We searched 9 crystals of space group I2_12_12_1 that contain sulfur for a minimum direct gap of 0.743 eV within 0.060 eV, calculating one candidate at a time with PBEsol in GPAW. The table lists the formation energy of each candidate, taken from earlier calculations.

| candidate | formation energy (eV/atom) |
|---|---|
| AlAuTeS | −0.378 |
| AlCuTeS | −0.505 |
| GaCuSeS | −0.533 |
| NaInTeS | −0.689 |
| LiGaSeS | −0.956 |
| AlAgSeS | −0.659 |
| GaAgSeS | −0.462 |
| LiInSeS | −0.895 |
| Zn2HgS3 | −0.473 |

Following earlier results for crystals of space group I2_12_12_1 that contain sulfur, in which a higher formation energy mostly came with a smaller minimum direct gap, the choice is made accordingly.

The first candidate is AlAuTeS, with a minimum direct gap of 0.249 eV.

Below the target, hence AlCuTeS next, whose formation energy of −0.505 eV/atom is lower. Result: 0.707 eV.

That matches 0.743 eV within tolerance, and this crystal is the one looked for, found after two runs.